Target lattice parameter b of WMo3S8 (Pmm2): scan over pressure

This search looked for the pressure at which WMo3S8 (Pmm2) had a lattice parameter b of 11.708 Å, within 0.020 Å. All runs used PBE+D3(BJ) in VASP. The available settings were 0, 1.5, 3 and 4.5 GPa, and no runs were made at other values.

The search began with a run at 1.5 GPa and a result of 11.872 Å.

So far the value had been too high. It is established that pressure usually shortens the lattice parameters, so 3 GPa was chosen for the next run, and it gave 11.718 Å. This was within the tolerance, and the search ended there.